At what pressure does Al2InAs2P (I-4m2) have a mean nearest-neighbour distance of 2.4094 Å, within 0.0010 Å? GFN1-xTB runs in tblite 0.8.0 are used to find out. At 0, 0.5, 1 and 2 GPa a run is possible, and at no other setting.

At 0 GPa, the first result is 2.4335 Å. Because pressure usually brings the atoms closer together, a value that is too high calls for a move toward 0.5 GPa. There the result is 2.4273 Å.

The last two results, joined by a straight line, point to about 1.94 GPa. At 2 GPa, the closest setting, the value is 2.4099 Å. That is within the tolerance of the target, so the search ends.